We want to find the biaxial strain in the (0001) plane at which ZrSnSeS3 (P3m1) has a density of 4.41 g/cm³, to within 0.01 g/cm³, using r2SCAN+D3(BJ) calculations in VASP. Calculations are available only at the following settings: -0.75, 0, +0.75 and +1.5 %.

The first run, at +0.75 %, gives 4.45 g/cm³.

The value so far is too high. Since stretching a crystal usually lowers its density, the next setting to try is +1.5 %, which gives 4.41 g/cm³. Since this agrees with 4.41 g/cm³ within the tolerance, the search is complete after two runs.